From a pool of 9 crystals with the rock-salt structure, one candidate at a time is calculated with vdW-DF in VASP 6.6.1, with the goal of finding a lattice parameter a of 6.46 Å to within 0.08 Å.

For each candidate, the mean atomic mass is available in advance and is shown below.

| candidate | mean atomic mass (u) |
|---|---|
| PbTe | 167 |
| PbS | 120 |
| AuPd | 152 |
| InTe | 121 |
| LaTe | 133 |
| YSb | 105 |
| PbSe | 143 |
| NiO | 37 |
| HfC | 95 |

In the case of crystals with the rock-salt structure, earlier work shows that a higher mean atomic mass is largely associated with a larger lattice parameter a, and the search is steered accordingly.

For the first candidate, NiO, the calculated lattice parameter a is 4.28 Å.

As this falls short of the target, a crystal with a higher mean atomic mass is chosen next: LaTe, with 133 u, which gives 6.59 Å.

A linear estimate based on the two latest results gives a mean atomic mass of about 128 u. The closest remaining crystal, InTe (121 u), yields 6.45 Å.

Agreement with 6.46 Å is achieved within the tolerance, identifying this crystal as the one sought.